Among 11 point defects in crystals that contain sulfur, a crystal with a change in volume per atom of 0.69 %, within 0.10 %, is sought. Each candidate is calculated in turn with PBE+D3(BJ) using VASP 6.6.1.

The distance to the site's neighbours of each candidate is known from earlier calculations and is listed below.

```
candidate   crystal structure                                                               defect  mean distance to neighbours (Å)
Hf2TiSe3S3               P3m1                                            I-doped, cell of 36 atoms                           2.8420
HfS2                CdI2 type                                                             5.56% Cl                           2.6668
GaIn3Se2S2               P3m1                                           As-doped, cell of 32 atoms                           2.6157
ZrSnSe2S2                P3m1                                           As-doped, cell of 24 atoms                           2.7040
Hf3SeS5                  P3m1                                           Sb-doped, cell of 36 atoms                           2.9297
NbMoSe2S2                P3m1  I-doped, −0.8% biaxial strain in the (0001) plane, cell of 24 atoms                           2.7286
NbSn3Se2S6              P-3m1                                           Br-doped, cell of 36 atoms                           2.8677
CuBiSCl2                 Cmcm                                                               25% Sn                           2.9862
HfSn2SeS5                P3m1                                                               20% Sb                           3.0362
TaWTeS3                  P3m1                                                              16.7% N                           2.0796
Sn2SeS3                  P3m1                                                                25% P                           2.6996
```

Among point defects in crystals that contain sulfur, those with a larger distance to the site's neighbours have mostly had a larger change in volume per atom in earlier results, and the search uses this as a guide. Candidate 1 is TaWTeS3 with 16.7% N, and the result is −4.28 %. Since the value falls short of the target, a crystal with a larger distance to the site's neighbours is chosen next. This is I-doped NbMoSe2S2, at 2.7286 Å, which gives 0.63 %. This matches the target within the tolerance, so this crystal is the one sought.